The aim here is to find the strain along [1-100] under uniaxial stress that gives ZnSiN2 (R-3m) a transverse strain of -0.29 % within 0.06 %. All calculations were done with PBEsol in VASP 6.6.1. Only -3, -1.5, +1.5 and +3 % can be used as settings.

A first run at -1.5 % results in 0.32 %. I found the value to be too high. As a crystal that is stretched in one direction usually shrinks across it, the next setting to try was +3 %, and it gave -0.57 %. Drawing a straight line through the two most recent results puts the target at roughly +1.6 %. The nearest setting I can use is +1.5 %. It gives -0.29 %. The run at +1.5 % gives -0.29 %, which meets the target of -0.29 %.

For reference, all of these runs are collected in the following table in the order I made them.

| strain (%) | transverse strain (%) |
|---|---|
| -1.5 | 0.32 |
| 3 | -0.57 |
| 1.5 | -0.29 |